Screening crystals that contain molybdenum for a target volume per atom

Which of 11 crystals that contain molybdenum has a volume per atom of 18.1 Å³, within 0.4 Å³? The volume per atom is calculated for one candidate at a time with PBE in VASP 6.6.1. Known values of mean atomic mass for the candidates are listed in the following table.

| candidate | mean atomic mass (u) |
|---|---|
| Be3Mo (Pm-3n) | 31 |
| PtMo (Pmma) | 146 |
| MoH6 (Pm-3m) | 15 |
| TiMoSi4 (F222) | 43 |
| YMo3 (P6_3/mmc) | 94 |
| Rh3Mo4 (Pm-3m) | 99 |
| ZrMoGe4 (P-3m1) | 80 |
| MoF (P4/mmm) | 57 |
| GaMo2 (P6/mmm) | 87 |
| CsZn4Mo (P-6m2) | 82 |
| Mo3Si (Fm-3m) | 79 |

Earlier results for crystals that contain molybdenum show that those with a higher mean atomic mass mostly also have a larger volume per atom. This relation guides the choice of the next candidate.

1. MoF is calculated first. Its volume per atom is 13.0 Å³.
2. The last value being too low, GaMo2 follows, with a higher mean atomic mass of 87 u. It returns 15.9 Å³.
3. A linear estimate places the target at a mean atomic mass of about 110 u. The closest remaining choice, Rh3Mo4 with 99 u, returns 18.2 Å³.

With this result inside the tolerance, the crystal is identified and the search stops.